Starting from 9 crystals of space group R-3m, candidates were calculated one by one with mBEEF in VASP to find one with a density of states near the Fermi level of 0.18 states/eV per atom, within 0.02 states/eV per atom. Earlier calculations had already given the mean nearest-neighbour distance for every candidate, as shown in the following table.

| candidate | mean nearest-neighbour distance (Å) |
|---|---|
| AgAuO2 | 2.1064 |
| Bi | 3.0747 |
| Ta2Al3Co | 2.5551 |
| InAuSe2 | 2.7838 |
| Ta2Al3Pt | 2.6164 |
| InCuSe2 | 2.6973 |
| Sc2GeTe2Se2 | 2.6709 |
| Hf2C | 2.2433 |
| InAgSe2 | 2.8117 |

The choice of the next candidate was guided by earlier results for crystals of space group R-3m: in these, a larger mean nearest-neighbour distance was mostly found together with a lower density of states near the Fermi level.

Bi was taken as the first candidate. Its density of states near the Fermi level was 0.09 states/eV per atom. To raise the value, a smaller mean nearest-neighbour distance was needed. InAgSe2, with a mean nearest-neighbour distance of 2.8117 Å, came next and gave 0.19 states/eV per atom. The value was within the tolerance, so this crystal was taken as the result of the search.